Using PBEsol in SIESTA, I searched for the biaxial strain in the (110) plane at which Li2S (antifluorite) has a mean nearest-neighbour distance of 2.474 Å, within 0.002 Å. The answer has to come from runs at -1.5, 0, +1.5 and +3 %, as I cannot run at any other setting.

At 0 %, the first run gives 2.468 Å. The current value is too low. From physics, stretching a crystal usually moves its atoms apart. The next setting is therefore +1.5 %, and there the value is 2.475 Å. With this result the search is finished, after two runs in total. From an interpolation between the runs, I estimate that exactly 2.474 Å is reached near +1.29 %.